**Finding the shear strain between [001] and [100] that gives AlGaAsN (Pmm2) the mean nearest-neighbour distance we want**

We run VASP with PBE on AlGaAsN (Pmm2) and change the shear strain between [001] and [100] until the mean nearest-neighbour distance lands on 2.1106 Å, within 0.0006 Å. The runs are limited to 0, +1.8, +3.6 and +5.4 %, and nothing in between.

Running first at 0 %, we get 2.1147 Å. Starting at an end of the range, we get a value that is too high. That leaves one direction to search in. +3.6 % comes next and gives 2.1072 Å.

Fitting a straight line to the last two results, we land at roughly +2.0 %. The closest setting is +1.8 %, and there we get 2.1108 Å. Close enough: the result sits within the tolerance, so the search ends here.

Let's put every run in one table, in the order we made them.

| strain (%) | mean nearest-neighbour distance (Å) |
|---|---|
| 0 | 2.1147 |
| 3.6 | 2.1072 |
| 1.8 | 2.1108 |